The task is to find, among 9 crystals that contain magnesium, a crystal with a band gap of 1.9 eV to within 0.1 eV. Each candidate is calculated in turn with PBE in SIESTA.

Earlier calculations provide the mean nearest-neighbour distance for every candidate, as summarised below.

| candidate | structure | mean nearest-neighbour distance (Å) |
|---|---|---|
| Mg3As2 | Pn-3m | 2.708 |
| MgZn2SnO4 | P-42m | 2.070 |
| SrLi2MgP2O8 | P-3 | 1.748 |
| Mg5CdO6 | Cm | 2.015 |
| RbMgInP2 | P-4m2 | 2.805 |
| MgCd2Se3 | P3m1 | 2.634 |
| MgSnSe2 | R-3m | 2.875 |
| Mg10CdPb | P-62m | 3.152 |
| Mg3Sn | Cu3Au type | 3.183 |

Among crystals that contain magnesium, a larger mean nearest-neighbour distance has mostly gone with a smaller band gap in earlier results, which helped direct the search. The search starts with MgZn2SnO4, for which the band gap is 0.8 eV. Since the result lies below the target, we turn to a crystal with a smaller mean nearest-neighbour distance, namely SrLi2MgP2O8 (1.748 Å), which yields 5.5 eV. From the last two results, a linear estimate suggests a mean nearest-neighbour distance of about 1.995 Å. Among the remaining crystals, Mg5CdO6 (2.015 Å) lies nearest and gives 2.1 eV. Taken together, the results so far and the rule that guided the search place the wanted crystal at a mean nearest-neighbour distance between 2.015 Å and 2.070 Å, yet none of the candidates still untried falls in that interval. The closest result came from Mg5CdO6, at 2.1 eV, and the search ends here after three runs.